Which of 10 films that contain bismuth has an electron affinity of 2.10 eV, within 0.10 eV? The electron affinity is calculated with PBEsol in GPAW 26.7.0, one candidate at a time.

Each candidate has a mean nearest-neighbour distance from earlier calculations. These are listed below.

| candidate | crystal structure | film | mean nearest-neighbour distance (Å) |
|---|---|---|---|
| CsBiF6(11-20) | – | 8 Å, F at the surface | 2.1398 |
| SrZrBi2(11-20) | R-3m | 4.3 Å | 2.9944 |
| CsNa2Bi(110) | Heusler | 5.7 Å | 3.2764 |
| Bi2SeO2(101) | I4/mmm | 11.1 Å | 2.3487 |
| LaBiTeO2(101) | – | 8 Å, La at the surface | 2.4540 |
| BiAsO4(001) | I4_1/a | 5.8 Å | 1.8296 |
| Li3Bi(0001) | P6_3/mmc | 16.9 Å | 2.7320 |
| Bi4Te3S3(010) | Cm | 8.4 Å | 2.7023 |
| NbVBi2O8(100) | I-4m2 | 7.4 Å | 1.8487 |
| BiS2(001) | C2/m | 4.4 Å | 2.3895 |

For films that contain bismuth, earlier results link a larger mean nearest-neighbour distance to a smaller electron affinity in most cases. Candidates are chosen with this in mind.

For Bi4Te3S3(010), the first candidate, the electron affinity is 4.01 eV.

The result exceeds the target. Next comes CsNa2Bi(110), whose mean nearest-neighbour distance is larger at 3.2764 Å. Result: 2.04 eV.

This crystal is the one sought, and the search stops after two runs.